The question here is which of 10 sheets that contain silicon has an electron affinity of 4.911 eV, within 0.090 eV. I calculated the electron affinity for one candidate at a time with rev-vdW-DF2 in VASP. Earlier calculations provide the following values of the band gap for the candidates.

```
candidate,form,band gap (eV)
CdSiCl6,single layer,3.7
SiP,single layer,1.9
ScSiTe3,2 layers,0.5
CrSiTe3,single layer,0.4
SiC,single layer,2.5
SiH,3 layers,2.1
GeSiO3,single layer,4.2
Si3H,"parallel, H over a hollow",0.9
InSiTe3,3 layers,0.4
MoSiH4N2,2 layers,1.7
```

Among sheets that contain silicon, a larger band gap has mostly gone with a smaller electron affinity in earlier results. This guided the choice of candidates.

1. I began with CdSiCl6, which gave 3.987 eV.
2. With the result too low, a smaller band gap was called for, and SiC (2.5 eV) came next, giving 2.658 eV.
3. The result for SiC moved away from the target, against the rule of thumb, so the band gap is not all that counts. As the result was below the target, the next candidate needed a smaller band gap. InSiTe3, with 0.4 eV, gave 4.856 eV.

This crystal is the one that was sought, and the search ended after three runs.